Using PET-OMat-S in UPET 0.3.1, runs at several settings of the biaxial strain in the (100) plane are made until the volume per atom of CoNiAu2Sn4 (P2/m) lies within 0.04 Å³ of 20.23 Å³. Calculations are available only at 0, +1, +2 and +3 %.

A first calculation at +3 % gives 20.80 Å³. The value so far is too high. Since stretching a crystal usually gives it more volume, the next setting is +2 %, which gives 20.51 Å³. A linear estimate from the last two runs places the target near +1.0 %. The closest setting that can be run is +1 %, and it gives 20.24 Å³. This meets the target: +1 %, with 20.24 Å³.